For Zn4TeSe3 (Amm2), the share of Se replaced by S is sought at which the transverse speed of sound equals 2.565 km/s to within 0.010 km/s. The calculations use PET-MAD-S 1.6 in UPET 0.3.1. Only the settings 0, 33.3, 66.7 and 100 % are available for runs.

The search begins at 33.3 %, with a result of 2.370 km/s. Too low. With one run only, the direction is unclear, and a second run at 66.7 % is made. It yields 2.463 km/s. Going further in the same direction, to 100 %, gives 2.564 km/s. Since this is within the tolerance, the search is closed, having taken three runs in total.